Among 9 crystals of four elements, one with a volume per atom of 11.340 Å³, within 0.200 Å³, is sought. Calculations use MACE-MPA-0 in MACE, one candidate per run.

Each candidate's mean atomic mass is available in advance, as listed:

```
candidate           mean atomic mass (u)
CrCoAsP (P3m1)                        54
HfNbPb2O6 (P4/mmm)                    78
Ti2AlAgO6 (P4/mmm)                    33
La2ZrZnO6 (Fm-3m)                     53
Li3AuB4C4 (P2/m)                      26
Sr2HfTiO6 (P4/mcc)                    50
ZnCdSnO3 (Imm2)                       57
ZnAg2SnS4 (I-42m)                     66
CaZr2PbO6 (R3m)                       53
```

Within crystals of four elements, earlier results link a higher mean atomic mass to a larger volume per atom in most cases. The selection relies on this. CrCoAsP is calculated first. Its volume per atom is 13.337 Å³. The result is above the target, so the next candidate has a lower mean atomic mass: Sr2HfTiO6, at 50 u. It gives 13.093 Å³. The last value is too high. Moving to a lower mean atomic mass, the next candidate is Ti2AlAgO6, with 33 u. It gives 11.281 Å³. The target of 11.340 Å³ is met by this crystal, and the search stops here.